## Search over biaxial strain in the (11-20) plane for a target maximum zone-centre phonon frequency without LO shift in Zn (hcp)

For Zn (hcp), we searched for the biaxial strain in the (11-20) plane at which the maximum zone-centre phonon frequency without LO shift equals 136.7 cm⁻¹ to within 1.0 cm⁻¹, using PBEsol as implemented in VASP. The setting can take only the values 0, +0.75, +1.5 and +2.25 %, and no other values were available for the calculations.

A first run at 0 % gives 157.5 cm⁻¹. Because the first run was made at an extreme setting and its value came out too high, the search can move in one direction only. With +1.5 %, the result is 143.0 cm⁻¹. The linear estimate based on the last two runs is about +2.15 %. At +2.25 %, the nearest setting available, the result is 136.2 cm⁻¹. At +2.25 %, the result of 136.2 cm⁻¹ lies within the tolerance, and the search ends after three runs.

Each run mentioned in the text appears in the table below, arranged in the order of calculation.

```
strain (%),"max. phonon at Γ, no LO shift (cm⁻¹)"
0,157.5
1.5,143.0
2.25,136.2
```